The question here is at which biaxial strain in the (001) plane the mean nearest-neighbour distance of Cu2B2SeS3 (C2) reaches 2.0371 Å, within 0.0020 Å. We answer it with r2SCAN calculations in the unnamed plane-wave code. The available settings are limited to -2, -1, 0, +1 and +2 %.

Our first try is at 0 %, which gives 2.0412 Å.

Our current value is too high, and stretching a crystal usually moves its atoms apart. The search therefore moves to -2 %, which gives 2.0240 Å.

Between -2 % and 0 % the value passes the target. Trying -1 %, inside that range, we get 2.0323 Å.

Here the search finds no suitable setting. Neighbours -1 % and 0 % give results on either side of 2.0371 Å, and both are outside the tolerance. The best we can do is 0 %, at 2.0412 Å. Interpolating in a straight line between the two results, the target would be reached at about -0.5 %.

The table below lists all the runs described above, in the order in which they were made.

```
strain (%)  mean nearest-neighbour distance (Å)
0                                        2.0412
-2                                       2.0240
-1                                       2.0323
```